Calculations with PBE in GPAW 26.7.0 locate the biaxial strain in the (001) plane at which the minimum direct gap of SrLuCuS3 (Cmcm) comes to 1.506 eV, accepting a deviation of 0.009 eV. We compute this quantity only at -1.5, 0, +1.5 and +3 %.

Starting at 0 %, we obtain a value of 1.524 eV. This lies above the target, and one point cannot show how the value changes, so a second run follows at -1.5 %. It gives 1.478 eV. No setting meets the tolerance. The target of 1.506 eV lies between the results for the neighbouring settings -1.5 % and 0 %, but neither falls close enough. The closest is 0 %, with 1.524 eV, and a straight line between the two results reaches the target at about -0.6 %.